We want to find the biaxial strain in the (0001) plane at which NaAlO2 (R-3m) has a density of 3.42 g/cm³, give or take 0.01 g/cm³. To find it, we run PET-OMat-S calculations in UPET. The available settings are limited to -2.4, -1.2, 0, +1.2 and +2.4 %.

Our first try is at 0 %, which gives 3.49 g/cm³. Our current value is too high, and stretching a crystal usually lowers its density. The search therefore moves to +1.2 %, which gives 3.42 g/cm³. The result falls within the tolerance, so the search is finished after two runs.